At which biaxial strain in the (001) plane does BaZr2PbO6 (I4mm) reach a minimum direct gap of 3.251 eV, within 0.020 eV? We answer this with PBEsol calculations in GPAW. Runs can only be done at -1.6, -0.8, 0, +0.8 and +1.6 %.

We start at 0 % and obtain 3.322 eV. Too high so far. To find the right direction, a second run at −1.6 % is made, giving 3.499 eV.

The linear estimate from the last two runs is about +0.64 %. At +0.8 %, the nearest setting available, the result is 3.252 eV. That is close enough to the target of 3.251 eV, and the search stops here.